Aim of this series: pick out, from 17 crystals of space group R3m, a crystal with a volume per atom of 20.982 Å³ within 2.000 Å³, calculating one candidate at a time with PBE in the unnamed plane-wave code. Before the runs, the mean atomic mass of all candidates was available, as follows.

| candidate | mean atomic mass (u) |
|---|---|
| Si4N | 25 |
| Bi2Te3 | 160 |
| CdTeSe3 | 95 |
| Y3ScO6 | 41 |
| GaBiSe3 | 103 |
| MgO | 20 |
| LiSnF3 | 37 |
| KBr | 60 |
| Ba2F | 98 |
| MgBe3 | 13 |
| TeS2 | 64 |
| LaTe4 | 130 |
| LiCl | 21 |
| Mg5Te3 | 63 |
| MoTe2 | 117 |
| Si2Ge | 43 |
| B | 11 |

Guide for the choice: in earlier results for crystals of space group R3m, those with a higher mean atomic mass mostly also had a larger volume per atom. Started with Mg5Te3, which gave 30.371 Å³. Since the value was too high, the next candidate needed a lower mean atomic mass. LiSnF3, at 37 u, was run and gave 14.649 Å³. The last two results, joined by a straight line, placed the target near a mean atomic mass of 47 u. The nearest candidate left, Si2Ge at 43 u, was run next and gave 20.312 Å³. That matched the target of 20.982 Å³ within the tolerance, and the search among crystals stopped here.